Which of 11 crystals that contain sodium has a shear modulus of 82 GPa, within 3 GPa? The shear modulus is calculated for one candidate at a time with MACE-MPA-0 in MACE 0.3.16. From earlier calculations, the candidates have the following formation energies.

```json
[
  {"candidate": "Na3AgGe2S6", "structure": "P1", "formation energy (eV/atom)": -0.683},
  {"candidate": "NaAlGe", "structure": "half-Heusler", "formation energy (eV/atom)": -0.022},
  {"candidate": "NaLaSn2O6", "structure": "C2/m", "formation energy (eV/atom)": -2.166},
  {"candidate": "Na2AlInSi4O12", "structure": "C2", "formation energy (eV/atom)": -2.715},
  {"candidate": "NaCuO", "structure": "P4/mmm", "formation energy (eV/atom)": -0.963},
  {"candidate": "NaZnP", "structure": "P4/nmm", "formation energy (eV/atom)": -0.422},
  {"candidate": "NaSrTa2O6", "structure": "Cmmm", "formation energy (eV/atom)": -2.941},
  {"candidate": "NaLiS2", "structure": "P3m1", "formation energy (eV/atom)": -0.860},
  {"candidate": "Na4MgAu", "structure": "I422", "formation energy (eV/atom)": -0.134},
  {"candidate": "Na3LiNb4N8", "structure": "R-3m", "formation energy (eV/atom)": -0.797},
  {"candidate": "NaMnP", "structure": "P4/nmm", "formation energy (eV/atom)": -0.467}
]
```

For crystals that contain sodium, earlier results indicate that the shear modulus mostly falls as the formation energy rises: a higher formation energy usually means a lower shear modulus. This informs the selection. The first candidate, Na4MgAu, gives a shear modulus of 7 GPa. Too low, so the search turns to a lower formation energy, choosing NaSrTa2O6 (-2.941 eV/atom), which gives 83 GPa. This crystal is therefore the one sought, and the search ends.